Which of 9 crystals of two elements has a transverse speed of sound of 3.45 km/s, within 0.10 km/s? The transverse speed of sound is calculated for one candidate at a time with PET-MAD-S 1.6 in UPET 0.3.1. Known from earlier work, the mean nearest-neighbour distance of each candidate is shown below.

```
candidate,mean nearest-neighbour distance (Å)
Th2Al (I4/mcm),3.11
SnAs (rock salt),2.88
TlCl (Cmcm),2.99
Si3Sn (P-4m2),2.44
Zn2Au3 (R-3m),2.72
Si3Ge (P-4m2),2.37
SiC5 (P-3m1),1.58
Hf3Ru2 (P6_3/m),2.62
Ge5Pb (P2_1),2.53
```

Among crystals of two elements, a larger mean nearest-neighbour distance has mostly gone with a lower transverse speed of sound in earlier results, and the search uses this. First comes Zn2Au3, whose transverse speed of sound is 1.06 km/s. The result is below the target. We turn to Si3Ge, whose mean nearest-neighbour distance is smaller at 2.37 Å, and obtain 4.08 km/s. Based on a straight line through the last two values, the target lies at a mean nearest-neighbour distance of approximately 2.44 Å. The closest candidate not yet calculated is Si3Sn, at 2.44 Å, and its result is 3.40 km/s. With a value this close to the target of 3.45 km/s, this crystal is the answer, found after three runs.